The question here is at which pressure the mean nearest-neighbour distance of CoNi6Pd (R-3m) reaches 2.3562 Å, within 0.0030 Å. We answer it with calculations using PBEsol in VASP 6.6.1. Results can be looked up for the settings 0, 5, 10 and 20 GPa, but not for any intermediate setting.

The search begins with a run at 0 GPa. The result is 2.3713 Å. The value so far is too high. Since pressure usually brings the atoms closer together, the next run moves to 5 GPa, which gives 2.3547 Å. That is close enough to the target of 2.3562 Å, and the search ends after two runs. An interpolation between the runs suggests that exactly 2.3562 Å corresponds to about 4.55 GPa.